### The electron affinity of InN (wurtzite) and the thickness of a film with (11-20) faces that delivers it

Our target is an electron affinity of 4.375 eV for InN (wurtzite), within 0.030 eV, and the setting to vary is the thickness of a film with (11-20) faces. Each run is a PBE calculation in Quantum ESPRESSO. The calculations can only be run at a fixed set of settings, however: 3.6, 5.4, 7.2 and 9 Å.

We begin at 9 Å, which yields 4.949 eV. The search began at an extreme setting, and the result came out too high. That leaves settings on one side only. Trying 7.2 Å next gives 4.822 eV. We are heading the right way but have not gone far enough, so 5.4 Å comes next. It gives 4.812 eV. The last step went the right way but not far enough, so the next run is at 3.6 Å, further on. It gives 4.381 eV. Close enough to the target of 4.375 eV, that result ends the search.